Using PBEsol+D3(BJ) calculations in GPAW, one crystal at a time, we look among 16 crystals that contain sulfur for a minimum direct gap of 3.107 eV, within 0.090 eV. The crystal structures used here had been relaxed beforehand with another method, PBEsol. The mean atomic mass is already known for every candidate and is listed in the table below.

\begin{tabular}{lr}
\hline
candidate & mean atomic mass (u) \\
\hline
ZnBeS2 (P3m1) & 34.6 \\
ZnGa2S4 (I-4) & 47.6 \\
CdZnS2 (P3m1) & 60.5 \\
Na6AsPSe4S4 (P1) & 43.0 \\
SiS2 (I-42d) & 30.7 \\
CsS3Cl (R3m) & 52.9 \\
Al4SeS3 (Pm) & 35.4 \\
MgZn2CdS4 (P3m1) & 49.5 \\
AlGa2InS6 (R3) & 47.4 \\
MgCdSeS (P3m1) & 61.9 \\
BeCdSeS (P3m1) & 58.1 \\
Zn8Se3S5 (P3m1) & 57.5 \\
AlAgS2 (I-42d) & 49.7 \\
Ga2HgS4 (I-4) & 66.9 \\
Cd3SeS2 (I-4m2) & 80.1 \\
CdS (NiAs type) & 72.2 \\
\hline
\end{tabular}

For crystals that contain sulfur, earlier results indicate that mean atomic mass and minimum direct gap mostly run against each other. A higher mean atomic mass tends to mean a smaller value of minimum direct gap, and we let this steer the search.

Beginning with CdZnS2, we find 1.292 eV. We are below the target and therefore move to a lower mean atomic mass. For ZnBeS2, at 34.6 u, we find 3.138 eV. We have therefore found the crystal we were looking for, after two runs in total.